To find the pressure that gives Al4SbAsP2 (Pmm2) a lattice parameter a of 3.98 Å within 0.01 Å, I ran a series of PBE+D3 calculations with CP2K. I could run the calculations only at the following settings: 0, 1.5, 3 and 6 GPa.

The first run, at 0 GPa, gave 4.04 Å. It is known that pressure usually shortens the lattice parameters. Because the current value was too high, this pointed to 3 GPa as the next setting, and the run there gave 3.98 Å. This falls within the tolerance, and the search was complete.